## Dependence of the in-plane stress of HfWO4 (Pc) on biaxial strain in the (010) plane

The biaxial strain in the (010) plane at which HfWO4 (Pc) has an in-plane stress of 5.692 GPa (tolerance 0.600 GPa) is determined from a series of PBE calculations with VASP. Calculations are available only at -1.6, -0.8, +0.8 and +1.6 %.

An initial calculation at +0.8 % gives 2.838 GPa. The result is too low. The next setting, +1.6 %, was taken on the side indicated by the fact that more stretching needs more tensile stress. It gave 5.634 GPa. This is within the tolerance of the target, and the search ends.